Using PBE in VASP, I searched for the share of Ta replaced by Hf at which TaC (rock salt) has a Drude plasma energy of 6.7 eV, within 0.2 eV. Settings other than 0, 33.3, 66.7 and 100 % could not be run, so only those values are covered.

At 66.7 %, the first calculation comes out at 5.6 eV.
Since the value is too low and a single point gives no direction, I tried 33.3 % next, which gives 6.6 eV.
Close enough: the result is within tolerance, and two runs were needed in total.